# Finding the right pressure for a chosen lattice parameter a in FeCo (Cmmm)

At what pressure does the lattice parameter a of FeCo (Cmmm) reach 2.802 Å, to within 0.002 Å? Calculations with PET-OMat-S in UPET 0.3.1 answer the question. Any answer has to come from a short list, since runs are available at 0, 2, 4, 6 and 8 GPa and nowhere in between.

The first run, at 2 GPa, gives 2.824 Å. Because pressure usually shortens the lattice parameters, a value that is too high points towards 4 GPa. Running that setting yields 2.813 Å. The linear estimate from the two latest runs is about 6.0 GPa. Running at 6 GPa, the nearest possible setting, gives 2.802 Å. This falls within the tolerance of the target, and the search ends after three runs.